Let us find the biaxial strain in the (010) plane at which SrGa2Se4 (Cccm) reaches a density of 4.647 g/cm³, to within 0.010 g/cm³. We try settings one at a time, calculating each with VASP 6.6.1 at the r2SCAN level. Keep in mind that results can be obtained for -1.2, 0, +1.2 and +2.4 % only, so those are the settings we can check.

We start at 0 %. The result is 4.733 g/cm³.
So far the result is too high. Here it helps that stretching a crystal usually lowers its density. Following that, we move to +1.2 %, which gives 4.650 g/cm³.
That is within the tolerance of the target, so no further runs are needed.